### Density of Na4AgBr2Cl3 (Immm) and the share of Na replaced by Li required for a given value

The task is to find the share of Na replaced by Li at which Na4AgBr2Cl3 (Immm) has a density of 3.39 g/cm³, to within 0.01 g/cm³. The answer is sought through PBEsol calculations in VASP. Only the settings 0, 25, 50, 75 and 100 % may be used for the runs.

Starting at 75 %, one obtains 3.48 g/cm³.

Since the result is too high and its trend with the setting is not yet known, a further run follows at 100 %, with 3.58 g/cm³.

Linear estimation from the last two runs suggests 53 %. Taking the nearest available setting, 50 %, one obtains 3.45 g/cm³.

From the last two runs, a linear estimate puts the target at about 27 %. At 25 %, the nearest setting to this, the result is 3.41 g/cm³.

Further along in the same direction, at 0 %, the result is 3.35 g/cm³.

Settings 0 % and 25 %, which are neighbours, give results either side of 3.39 g/cm³, and neither lies within the tolerance, so no setting is found. The closest result is that of 25 %, namely 3.41 g/cm³. A straight-line estimate puts the target at about 17 %.